# A worked example: biaxial strain in the (11-20) plane and the density of CeTeO (P3m1)

For CeTeO (P3m1), we look for the biaxial strain in the (11-20) plane that gives a density of 6.259 g/cm³ (within 0.010 g/cm³). Calculations with PBE in GPAW will tell us. Runs are possible at -1.6, -0.8, 0, +0.8 and +1.6 %, and at no other setting.

We begin with a run at +1.6 %. It returns 6.045 g/cm³. Physics tells us that stretching a crystal usually lowers its density. The value is too low, so we step to +0.8 %. The result is 6.110 g/cm³. A linear estimate gives about −1.03 %. We pick −0.8 %, the closest available setting. The run gives 6.234 g/cm³. We are closer, yet not there. Going further, to −1.6 %, we get 6.296 g/cm³. Neither −1.6 % nor −0.8 % works. They are neighbouring settings, and the target of 6.259 g/cm³ lies between their results, but outside the tolerance of each. The best we can offer is −0.8 %, with 6.234 g/cm³. A straight line between the two points crosses the target at about −1.12 %.